In this example, the question is at which biaxial strain in the (001) plane the density of Al2CuAg2 (Immm) reaches 6.922 g/cm³, within 0.009 g/cm³. To answer it, we run calculations with PBE in VASP. In this tutorial, the only settings we can run are -1, -0.5, 0, +0.5 and +1 %.

Our first try is at 0 %, and it gives 6.962 g/cm³. So far the value is too high. Since stretching a crystal usually lowers its density, the next setting should lie on the side this points to, so we try +1 %. It gives 6.870 g/cm³. Next, we draw a straight line through the last two points. It meets the target near +0.43 %, so we run at +0.5 %, the closest setting, and get 6.916 g/cm³. Here the result matches the target of 6.922 g/cm³ within the tolerance, and the search ends.